**Finding the share of Se replaced by Te that gives LiAlSe2 (I-42d) a target volume per atom**

The question here is at which share of Se replaced by Te the volume per atom of LiAlSe2 (I-42d) reaches 22.8 Å³, within 0.3 Å³, and we answer it with PBEsol calculations in the unnamed code. Only the settings 0, 25, 75 and 100 % are available for runs, so the search is limited to these.

The first run, at 100 %, gives 29.5 Å³.

The first run used the setting at the very end of the range, and its result came out too high. That leaves only the settings on one side of it, so the next run used 25 %, which gave 24.4 Å³.

A linear estimate based on the last two runs suggests about 1 %, so the next run is at 0 %, which comes out at 22.9 Å³.

This meets the tolerance, and the search is finished.